Search among crystals that contain indium for a given band gap

The aim is to find which of 14 crystals that contain indium has a band gap of 0.849 eV, within 0.100 eV. The band gap is calculated with r2SCAN+rVV10 in VASP, one candidate at a time. All structures had been relaxed with PBEsol before these calculations. Each candidate's mean atomic mass is already available, as listed below.

```
candidate   structure  mean atomic mass (u)
In3BAs4           R3m                 81.87
In2S3              Cc                 65.16
AlInCu2O4        P2/m                 41.61
AlGa2InP4       P-42m                 50.64
In4AsP3          P3m1                 78.39
In4SbAs3           Cm                100.73
YIn3O6             R3                 52.94
GaInAs2         P-4m2                 83.60
YScInN3          P3m1                 48.45
YGaInN3            Cm                 52.58
AlInO3            R3c                 37.96
InAlSb2          P3m1                 96.33
In2Pd3PCl         R3m                 87.90
In2Ag2GeS6         Cc                 64.58
```

The choice is guided by earlier results for crystals that contain indium: where the mean atomic mass is higher, the band gap is mostly smaller.

1. The first candidate is AlInO3, with a band gap of 3.067 eV.
2. Too high, so we move to a higher mean atomic mass: GaInAs2, with 83.60 u, gives 0.310 eV.
3. A straight line through the last two results puts the target at a mean atomic mass of about 74.68 u. Of those left, In4AsP3 comes nearest (78.39 u) and gives 0.784 eV.

The result meets the target of 0.849 eV within tolerance, and the search ends with this crystal after three runs.